We search 9 crystals that contain sulfur for an effective hole mass of 0.58 mₑ. The tolerance is 0.01 mₑ. Candidates are calculated one at a time with r2SCAN in the unnamed plane-wave code.

The following table lists the band gap of the candidates. All values come from earlier calculations.

| candidate | band gap (eV) |
|---|---|
| Cu2HgSiSe3S (Cm) | 0.37 |
| LaSc2S4Cl (P4/mmm) | 0.99 |
| MgCd5Se3S3 (P3m1) | 1.23 |
| GaCuTeS (Cc) | 0.92 |
| Ga2CuAgTe2S2 (C2) | 0.77 |
| AlAuS2 (I-42d) | 1.27 |
| MgAu2SiSe3S (Cm) | 0.68 |
| AlAuS2 (P3m1) | 1.57 |
| Zn2GaCuS4 (I-42m) | 1.75 |

For crystals that contain sulfur, band gap and effective hole mass tend to rise together. A larger band gap mostly means a larger effective hole mass. This trend steers the search. We start with Ga2CuAgTe2S2. The result is 0.25 mₑ. Below the target, so we move to a larger band gap. AlAuS2 (P3m1) (1.57 eV) yields 0.57 mₑ. This is the crystal we wanted. No further candidates are needed.